Search among selenium-doped crystals for a given change in volume per atom

With r2SCAN+rVV10 in the unnamed plane-wave code, 13 selenium-doped crystals are calculated one at a time until a change in volume per atom within 0.2 % of 8.2 % is found.

For each candidate, the distance to the site's neighbours is already available from previous calculations, as follows.

| candidate | crystal structure | defect | mean distance to neighbours (Å) |
|---|---|---|---|
| ZnGeP2 | I-42d | Se-doped, cell of 32 atoms | 2.50 |
| Ga4GeO8 | C2/m | Se-doped, cell of 39 atoms | 2.40 |
| SiSnTe | P4/nmm | Se-doped, cell of 24 atoms | 2.85 |
| Cd2Si2As3P | C2 | Se-doped, cell of 32 atoms | 2.59 |
| InSb | zinc blende | Se-doped, cell of 32 atoms | 2.78 |
| Sc2Ge2O7 | C2/m | Se-doped, cell of 33 atoms | 2.22 |
| V2O5 | Pmmn | Se-doped, cell of 28 atoms | 2.12 |
| Ge3Bi2Te6 | R3m | Se-doped, cell of 33 atoms | 3.14 |
| SnS2 | Fd-3m | Se-doped, cell of 24 atoms | 2.54 |
| RuS2 | Pa-3 | Se-doped, cell of 48 atoms | 2.37 |
| GeS | Pnma | Se-doped, cell of 32 atoms | 2.54 |
| ScVO4 | I4_1/amd | Se-doped, cell of 36 atoms | 2.18 |
| Cu3TeS3Cl | Cm | Se-doped, +0.5% biaxial strain in the (11-20) plane, cell of 32 atoms | 2.36 |

Within selenium-doped crystals, the distance to the site's neighbours and the change in volume per atom have so far tended to move in opposite directions, those with a larger distance to the site's neighbours mostly having a smaller change in volume per atom. This informs the selection.

1. The first candidate is Se-doped Ga4GeO8, and its change in volume per atom comes out at 2.0 %.
2. Since the value lies below the target, Se-doped V2O5 is chosen for its smaller distance to the site's neighbours of 2.12 Å. Its result is 8.3 %.

This crystal meets the target of 8.2 %, which concludes the search after two runs.